Among 13 films that contain mercury, which one has a band gap of 0.84 eV, within 0.07 eV? Calculations with PBE in GPAW 26.7.0 check one candidate at a time. Earlier calculations give the mean nearest-neighbour distance of each candidate. The table lists them.

| candidate | crystal structure | film | mean nearest-neighbour distance (Å) |
|---|---|---|---|
| In2AgHg(11-20) | – | 7 Å, Ag at the surface | 2.90 |
| Na3HgPb2(001) | – | 8 Å, Pb at the surface | 3.12 |
| ZnHg2Te3(100) | Imm2 | 9.1 Å | 2.70 |
| HgSe(10-10) | P3_221 | 12.4 Å | 2.50 |
| HgSbTe2(11-20) | P-6m2 | 10.3 Å | 2.88 |
| Mg7Au3Hg2(0001) | – | 13 Å, Hg at the surface | 2.78 |
| HgTe(10-10) | P3_221 | 15.1 Å | 2.74 |
| Cd2HgSeS2(11-20) | P3m1 | 6.4 Å | 2.53 |
| Na3Ga2Hg(001) | – | 8 Å, Ga at the surface | 2.95 |
| HgCdTe2(11-20) | R3m | 9.4 Å | 2.81 |
| CdHgTeS(11-20) | R3m | 4.4 Å | 2.57 |
| ZnHgSe2(11-20) | R3m | 8.5 Å | 2.50 |
| CdHgS2(11-20) | P3m1 | 6.3 Å | 2.50 |

For films that contain mercury, those with a larger mean nearest-neighbour distance mostly have a smaller band gap. This guides the choice.

First candidate: HgSbTe2(11-20). Result: 0.00 eV. The value is too low. A smaller mean nearest-neighbour distance should help, so we try CdHgTeS(11-20) (2.57 Å). It gives 1.71 eV. Draw a straight line through the last two results. It meets the target at a mean nearest-neighbour distance of about 2.73 Å. So we try HgTe(10-10), whose mean nearest-neighbour distance is 2.74 Å. It gives 0.87 eV. So this is the crystal we wanted. It meets 0.84 eV.